### Finding the pressure at which CaH2 (fluorite) reaches a target lattice parameter a

We sought the pressure at which the lattice parameter a of CaH2 (fluorite) reaches 5.32 Å, within 0.01 Å, using AM05 calculations in ABINIT. Only the settings 0, 1.5, 3 and 4.5 GPa are accessible in the present set of runs.

We started at 0 GPa, which gives 5.39 Å. At this stage the result was too high. It is known that pressure usually shortens the lattice parameters, so 1.5 GPa was chosen next, giving 5.34 Å.

Moving further in the same direction, to 3 GPa, yields 5.28 Å. Linear interpolation between the results for the adjacent settings 1.5 GPa and 3 GPa reaches the target of 5.32 Å at about 2.0 GPa, but no available setting lies there. Both results fall outside the tolerance, and the closer one, 5.34 Å, belongs to 1.5 GPa.